## Ta6Mo (C2/m): adjusting strain along [010] under uniaxial stress to obtain a required volume per atom

At which strain along [010] under uniaxial stress does the volume per atom of Ta6Mo (C2/m) reach 17.669 Å³, within 0.006 Å³? This is determined here through EAM calculations in LAMMPS. Only the settings 0, +1, +2 and +3 % are accessible to the calculations.

Starting at 0 %, the value obtained is 17.627 Å³. At this stage the result is too low. It is known that stretching a crystal usually gives it more volume. The search therefore moves to +2 %, where the value is 17.712 Å³.

The straight line through the previous two results meets the target at about +1.0 %. Taking the nearest available setting, +1 %, the value obtained is 17.671 Å³. This meets the target within the tolerance. The search concludes after three runs.